Consider CsCdF3 (cubic perovskite). Calculations with PET-OMat-S in UPET are used to find the biaxial strain in the (111) plane at which its mean nearest-neighbour distance equals 2.479 Å, to within 0.001 Å. Only the settings 0, +1, +2 and +3 % are open to calculation, so the search proceeds over this list alone.

Starting at 0 %, we find 2.470 Å.

So far the value is too low. Since stretching a crystal usually moves its atoms apart, the next setting should lie on the side that corrects this, and we therefore try +2 %, which gives 2.479 Å.

That is close enough to 2.479 Å to meet the tolerance, and the search is therefore finished.